# Finding a crystal with a given electron affinity among films with (11-20) faces

The aim of this search is to find which of 11 films with (11-20) faces has an electron affinity of 1.314 eV, within 0.100 eV. The electron affinity is calculated with PBEsol+D3(BJ) in GPAW for one candidate at a time. All structures entering these calculations had previously been relaxed with r2SCAN.

Earlier calculations give the band gap for each candidate, as shown in the following table.

| candidate | crystal structure | film | band gap (eV) |
|---|---|---|---|
| InAs(11-20) | wurtzite | 4.3 Å | 1.8 |
| AlInSbP(11-20) | R3m | 8.5 Å | 1.1 |
| MgHg2Te2S(11-20) | P3m1 | 6.7 Å | 1.1 |
| Cs3BrCl2(11-20) | P-3m1 | 9.9 Å | 3.9 |
| Al2SbAs(11-20) | R3m | 10.5 Å | 0.5 |
| InP(11-20) | wurtzite | 8.4 Å | 1.5 |
| Cs2O(11-20) | R-3m | 18.6 Å | 0.8 |
| AlBN2(11-20) | P3m1 | 8.6 Å | 2.8 |
| Ge3Sn(11-20) | P3m1 | 8.3 Å, H-capped | 1.1 |
| Al2InP3(11-20) | P3m1 | 8.0 Å | 1.4 |
| ZnHgTeSe(11-20) | P3m1 | 12.9 Å | 0.7 |

Among films with (11-20) faces, earlier results show that those with a larger band gap mostly have a smaller electron affinity. This trend guided the choice of candidates.

1. The first candidate is InAs(11-20), and its electron affinity comes out as 3.578 eV.
2. Since the result lies above the target, the next candidate should have a larger band gap. This is Cs3BrCl2(11-20), with 3.9 eV, and its calculation gives 1.333 eV.

The result agrees with the target of 1.314 eV within the tolerance, and the search among the crystals ends here.